At which share of In replaced by Ga does the mean nearest-neighbour distance of AlIn3O6 (R3) reach 1.9790 Å, to within 0.0040 Å? Calculations with LDA in VASP are used to find out. The choice of settings is limited to 0, 33.3, 66.7 and 100 %, and no further values can be calculated.

We begin at 100 %, which gives 1.8925 Å.

With the first run already at an end of the range and its value too low, there was just one direction left to go. Moving that way to 66.7 % gave 1.9211 Å.

Moving in the same direction, since the last step did not go far enough, we try 0 % and obtain 1.9793 Å.

With 1.9793 Å at 0 %, the result is close enough to 1.9790 Å, and the search ends after three runs.

Between the runs, the value should equal 1.9790 Å exactly at about 0.3 %, by interpolation.